Which of the 8 crystals of space group R-3c has a band gap of 3.3 eV, within 0.1 eV? We calculate the band gap of one candidate after another with PBE in CP2K. The crystal structures had been relaxed beforehand with a different method, LDA.

Each candidate's mean atomic mass is known already. These values are listed below.

| candidate | mean atomic mass (u) |
|---|---|
| Sr3Te2O9 | 47.3 |
| Sr3Mo2O9 | 42.8 |
| Ti2O3 | 28.7 |
| YCoO3 | 39.2 |
| LiNbO3 | 29.6 |
| LiBiO3 | 52.8 |
| NbCuO3 | 40.9 |
| Sr3W2O9 | 55.3 |

Since earlier results for crystals of space group R-3c show that a higher mean atomic mass mostly comes with a larger band gap, we choose the next candidate with this in mind. The first candidate is YCoO3, whose band gap comes out at 0.4 eV. The result is too low, so we pick Sr3W2O9, which has a higher mean atomic mass of 55.3 u. Its calculation gives 3.4 eV. This is the crystal we were looking for, so the search ends here after two runs.